### Finding the biaxial strain in the (0001) plane that gives Ga4TeSe3 (P3m1) a target mean nearest-neighbour distance

Calculations with PBE+D3(BJ) in the unnamed plane-wave code are used to find out at which biaxial strain in the (0001) plane the mean nearest-neighbour distance of Ga4TeSe3 (P3m1) equals 2.4912 Å, to within 0.0008 Å. Runs are available only at the following settings: 0, +0.8, +1.6 and +2.4 %.

A first run is made at +1.6 %. It gives 2.4966 Å.

So far the value is too high. It is known that stretching a crystal usually moves its atoms apart, and this points to 0 % as the next setting. The run there returns 2.4859 Å.

The last two results define a straight line that reaches the target at about +0.79 %. Since the closest setting available is +0.8 %, the next run uses it and gives 2.4913 Å.

At +0.8 % the value is 2.4913 Å, which is within the tolerance. The search is complete after three runs.

The table below lists every run described above, in the order in which it was made.

| strain (%) | mean nearest-neighbour distance (Å) |
|---|---|
| 1.6 | 2.4966 |
| 0 | 2.4859 |
| 0.8 | 2.4913 |